Among 9 crystals of space group P6_3mc that contain carbon, the one with a maximum zone-centre phonon frequency without LO shift of 692.78 cm⁻¹, within 7.00 cm⁻¹, was sought by calculating one candidate after another with MACE-MPA-0 in MACE.

Each candidate's mean atomic mass, available before the search, appears in the table below.

| candidate | mean atomic mass (u) |
|---|---|
| ScAlCO | 24.99 |
| TiAlMoC | 45.70 |
| SiC | 20.05 |
| AlTlCO | 64.84 |
| TiMoSiC | 45.98 |
| NbAlWC | 78.93 |
| TiAlWC | 67.67 |
| HfSiC2 | 57.65 |
| SnC | 65.36 |

Since earlier results for crystals of space group P6_3mc that contain carbon mostly pair a higher mean atomic mass with a lower maximum zone-centre phonon frequency without LO shift, candidates were chosen with this in mind.

1. The first candidate is TiMoSiC, whose maximum zone-centre phonon frequency without LO shift comes out as 546.23 cm⁻¹.
2. As the result falls short of the target, ScAlCO, with a lower mean atomic mass of 24.99 u, is calculated next and gives 671.59 cm⁻¹.
3. Drawing a straight line through the last two points gives a mean atomic mass of roughly 21.44 u for the target, and the nearest remaining candidate, SiC (20.05 u), yields 877.87 cm⁻¹.

No untried candidate lies in the range where the search now points. The results so far, read together with the guiding rule, indicate a mean atomic mass between 20.05 u and 24.99 u for the wanted crystal, and every candidate not yet computed lies outside it. The search therefore concludes here, with ScAlCO at 671.59 cm⁻¹ as the closest result.